The question: which of 10 films that contain boron has a minimum direct gap of 0.908 eV, within 0.030 eV? The minimum direct gap is calculated with PBEsol in Quantum ESPRESSO 7.5, for one candidate at a time.

From earlier calculations we have the mean nearest-neighbour distance of all candidates. The table lists them.

\begin{tabular}{lrrr}
\hline
candidate & crystal structure & film & mean nearest-neighbour distance (Å) \\
\hline
B5Sb2AsP2(11-20) & R3m & 3.4 Å & 1.9491 \\
Al2B3As5(11-20) & R3m & 7.2 Å & 2.1212 \\
InBP2(11-20) & R3m & 7.3 Å & 2.0815 \\
Al2BAs2P(010) & – & 11 Å, P at the surface & 2.1719 \\
GaBP2(11-20) & P3m1 & 3.5 Å & 1.9720 \\
Al2BAs3(010) & – & 11 Å, As at the surface & 2.2245 \\
B4PN3(010) & Cm & 4.1 Å & 1.5410 \\
Mg3BN3(110) & P4/mmm & 6.5 Å & 1.7491 \\
GaBSO2(010) & Ima2 & 9.0 Å & 1.6505 \\
AlGaBP3(010) & Imm2 & 3.6 Å & 2.1008 \\
\hline
\end{tabular}

For films that contain boron, earlier results link mean nearest-neighbour distance and minimum direct gap. Where the mean nearest-neighbour distance is larger, the minimum direct gap is mostly smaller. That steers the search.

Start with Al2BAs3(010). The calculated minimum direct gap is 0.736 eV.

That is too low. So we pick a crystal with a smaller mean nearest-neighbour distance: AlGaBP3(010), whose mean nearest-neighbour distance is 2.1008 Å. It gives 1.469 eV.

Drawing a straight line through the last two results suggests a mean nearest-neighbour distance of about 2.1955 Å. Next is Al2BAs2P(010), which comes nearest with 2.1719 Å. It returns 0.747 eV.

The last two results, joined by a straight line, point to a mean nearest-neighbour distance of roughly 2.1560 Å. Next: Al2B3As5(11-20) (2.1212 Å), result 0.837 eV.

The search ends here without a match. The results so far and the rule behind the search suggest that the wanted crystal should have a mean nearest-neighbour distance between 2.1008 Å and 2.1212 Å. None of the untried candidates falls in that range. The closest result was that of Al2B3As5(11-20), at 0.837 eV.